### Finding the biaxial strain in the (100) plane at which BeCl2 (Ibam) reaches a target minimum direct gap

Question: what biaxial strain in the (100) plane gives BeCl2 (Ibam) a minimum direct gap of 6.470 eV, within 0.010 eV? The runs below use LDA as implemented in GPAW with local orbitals. Structures had been relaxed with r2SCAN+D3(BJ) prior to these runs. The settings I can compute are limited to -2, -1, 0, +1 and +2 %.

At 0 %, the result is 6.419 eV. The value falls short of the target. With only one run I cannot tell which way to go, so I try +2 %, which gives 6.305 eV.

The linear estimate from the last two runs is about -0.9 %. I run the closest setting, -1 %, and get 6.463 eV. This meets the target within the tolerance, which ends the search after three runs.

Table of runs, in order of execution:

| strain (%) | minimum direct gap (eV) |
|---|---|
| 0 | 6.419 |
| 2 | 6.305 |
| -1 | 6.463 |